**Selecting among crystals that contain lead by maximum zone-centre phonon frequency without LO shift**

To find which of 11 crystals that contain lead reaches a maximum zone-centre phonon frequency without LO shift of 755.8 cm⁻¹ within 8.0 cm⁻¹, the candidates are calculated one after another with SIESTA 5.4.2 at the LDA level.

The mean nearest-neighbour distance of each candidate is known from earlier calculations and is listed in the following table.

| candidate | structure | mean nearest-neighbour distance (Å) |
|---|---|---|
| MgPbTeSe | R3m | 2.90 |
| SnPb2TeSe2 | I4/mmm | 3.03 |
| MgPbSe2 | R-3m | 2.83 |
| Li2InPb | Heusler | 2.93 |
| ScNbPb2O6 | Pmm2 | 2.05 |
| GePbAs2 | I-42d | 2.57 |
| SnPbP2 | R3m | 2.55 |
| PbAs2Te2S2 | R3m | 2.82 |
| GeSnPb2 | P-4m2 | 2.79 |
| Cd2PbSeS2 | P3m1 | 2.59 |
| SnPb3S4 | Cmmm | 2.91 |

Earlier results for crystals that contain lead show that those with a larger mean nearest-neighbour distance mostly have a lower maximum zone-centre phonon frequency without LO shift, and this trend guided the choice of candidates.

The search starts with SnPb3S4, for which the calculation gives 248.1 cm⁻¹. The value lies below the target, which points to a candidate whose mean nearest-neighbour distance is smaller. For ScNbPb2O6, with 2.05 Å, the result is 756.7 cm⁻¹. This value matches the target of 755.8 cm⁻¹ within the tolerance, so this crystal is the one sought.